# Which thickness of a film with (10-10) faces yields the wanted density of states near the Fermi level in Ti2Ga (P6_3/mmc)

At what thickness of a film with (10-10) faces does the density of states near the Fermi level of Ti2Ga (P6_3/mmc) reach 1.48 states/eV per atom, within 0.03 states/eV per atom? Calculations with PBEsol in VASP 6.6.1 answer this. Calculations can be done for 3.9, 7.7, 11.6 and 15.5 Å and for no other setting.

We start at 3.9 Å and get 2.07 states/eV per atom. The value from the first run is too high. That run used an extreme setting, so every remaining setting lies on one side. We try 7.7 Å next and get 1.61 states/eV per atom.

The value moved toward the target but did not reach it. A run further on, at 15.5 Å, gives 1.41 states/eV per atom. Since the target falls between the values at 7.7 Å and 15.5 Å, 11.6 Å comes next. This gives 1.48 states/eV per atom. That is within the tolerance, so no further run is needed. Total: four runs.